The target is a band gap of 0.59 eV, with a tolerance of 0.08 eV, and the candidates are 11 films that contain cadmium. Their band gap is calculated one by one with LDA in CP2K.

For each candidate, the mean nearest-neighbour distance is already known from earlier calculations. These values are listed below.

```
candidate	crystal structure	film	mean nearest-neighbour distance (Å)
Mg3Cd(10-11)	P6_3/mmc	7.4 Å	2.9661
ZnCd4Se2S3(100)	Imm2	4.1 Å	2.3879
Zn5Cd3Hg2O10(11-20)	–	8 Å, Hg at the surface	1.9549
CdAg(110)	CsCl type	11.7 Å	2.8332
CdGeAs2(110)	I-42d	16.8 Å	2.4508
Cd3TeSe2(10-10)	–	11 Å, Te at the surface	2.6263
Zr5Ga9Cd6(100)	–	10 Å, Cd at the surface	2.7753
CdSnAs2(11-20)	R-3m	6.0 Å	2.6603
CdAs(001)	Pbca	8.0 Å	2.5258
CdZnS2(11-20)	P3m1	7.9 Å	2.3115
CdS(10-10)	NiAs type	9.9 Å	2.6592
```

For films that contain cadmium, it is known from earlier results that the mean nearest-neighbour distance and the band gap mostly move in opposite directions: those with a larger mean nearest-neighbour distance tend to have a smaller band gap. This served as a guide in choosing. The first calculation is made for CdAs(001) and gives 0.74 eV. The value exceeds the target, and the search therefore moves to a larger mean nearest-neighbour distance. For Cd3TeSe2(10-10), with a mean nearest-neighbour distance of 2.6263 Å, the result is 0.73 eV. As this is above the target, the next candidate is CdSnAs2(11-20), whose mean nearest-neighbour distance of 2.6603 Å is larger. Its calculation yields 0.00 eV. The value falls short of the target, and the search therefore moves to a smaller mean nearest-neighbour distance. For CdS(10-10), with a mean nearest-neighbour distance of 2.6592 Å, the result is 0.63 eV. This value meets the target within the tolerance, so this crystal is the one being looked for.